For TaVO5 (P2/m), we search for the pressure that gives a lattice parameter a of 3.7691 Å, within 0.0070 Å, using MACE-MPA-0 as implemented in MACE. We compute this quantity only at 0, 2.5, 5 and 10 GPa.

Starting at 0 GPa, we obtain a value of 3.8447 Å. Because pressure usually shortens the lattice parameters and the present value is too high, we choose 2.5 GPa as the next setting. It gives 3.8036 Å. Drawing a straight line through the two latest results places the target at about 4.6 GPa. At the nearest setting, 5 GPa, we find 3.7660 Å. With this value inside the tolerance around the target of 3.7691 Å, the search concludes.